**Reaching a chosen band gap in Ga3Se3N (P-62m) by adjusting pressure**

The question here concerns Ga3Se3N (P-62m): what pressure brings its band gap to 0.8 eV, give or take 0.1 eV? Calculations with vdW-DF-cx, carried out in SIESTA, provide the answer. The structures used here were not relaxed with the same method but had been relaxed beforehand with PBE+D3(BJ). In answering it, we can draw only on calculations at 0, 1.5, 3 and 4.5 GPa, the settings at which runs are possible.

The first run, at 0 GPa, gives 1.3 eV. An extreme setting was used for the first run, and the value it produced is too high. This leaves settings on one side only, and the natural next step is 3 GPa. That run gives 0.3 eV. Drawing a straight line through the two latest results, we expect the target near 1.5 GPa. We therefore run at 1.5 GPa, the closest setting available, and obtain 0.8 eV. This lies within the tolerance of the target, so the search ends here.